**The biaxial strain in the (10-10) plane that gives TiWC (P3m1) a chosen strain normal to the plane**

Runs with r2SCAN in VASP search for the biaxial strain in the (10-10) plane that brings the strain normal to the plane of TiWC (P3m1) to 0.730 %, within 0.100 %. At -2, -1, +1 and +2 % a run is possible, and at no other setting.

Run one: +1 %, giving −0.698 %. Current value: too low. It is known that a crystal that is stretched in a plane usually gets thinner across it. Accordingly, −1 % comes next and gives 0.745 %. This lies within the tolerance. Done in two runs.